The goal is to find, among 14 crystals of space group C2/m, a crystal whose formation energy is -1.955 eV/atom to within 0.070 eV/atom. The formation energy was computed with r2SCAN in VASP 6.6.1, candidate by candidate.

These are the mean nearest-neighbour distance values from earlier calculations, one per candidate:

| candidate | mean nearest-neighbour distance (Å) |
|---|---|
| ZrTi2VC4 | 2.149 |
| Ge6Te2SeS3 | 2.617 |
| Sr2CuAuO4 | 2.094 |
| HfTi3Se8 | 2.523 |
| Pb4TeSe2S | 3.072 |
| TiTa2NbC4 | 2.202 |
| Ni3Sn2Sb2 | 2.567 |
| ZrHf3N4 | 2.247 |
| In4SiO8 | 1.965 |
| Ti3Mo4 | 2.669 |
| Y3InN4 | 2.410 |
| AlGaSe3 | 2.433 |
| Hf4ZnPt | 2.865 |
| Hf4Ta3C7 | 2.258 |

What helps here is that, in earlier results for crystals of space group C2/m, a larger mean nearest-neighbour distance has mostly come with a higher formation energy. So the mean nearest-neighbour distance can guide which one to check.

I started with Hf4ZnPt, which gives -0.518 eV/atom.

That's too high, so next is a crystal with a smaller mean nearest-neighbour distance: TiTa2NbC4, at 2.202 Å. It gives -0.838 eV/atom.

Since the result is above the target, I picked a crystal with a smaller mean nearest-neighbour distance, In4SiO8 with 1.965 Å, and got -1.921 eV/atom.

It's within the tolerance, so this is the one. Total: three runs.